This entry seeks a crystal with a lattice parameter a of 4.15 Å, within 0.03 Å, among 12 crystals of space group P3m1. Each candidate is calculated in turn with vdW-DF3-opt2, using Quantum ESPRESSO.

The mean atomic mass of each candidate is already known and is listed below.

```
candidate,mean atomic mass (u)
TiNb2GeC4,44.29
AlGaSbP,62.36
Ga2In4As3N3,72.13
Ge3Te2Se,92.01
TiTaMoC3,60.13
Al3Ga2InSb6,88.81
AlGaPN,35.42
TiNb2SiC4,38.73
Pt2TeSe2S,117.96
AlGaBiP,84.16
TiTaNb2C4,57.83
Hf2TeSe2S,112.43
```

Among crystals of space group P3m1, a higher mean atomic mass has mostly gone with a larger lattice parameter a in earlier results, and the choice is guided by this. TiNb2GeC4 is taken first. Its lattice parameter a is 3.39 Å. With the result below the target, Ge3Te2Se follows, having a mean atomic mass of 92.01 u, which is higher. Its result is 4.12 Å. Ge3Te2Se meets the target with 4.12 Å, after two runs.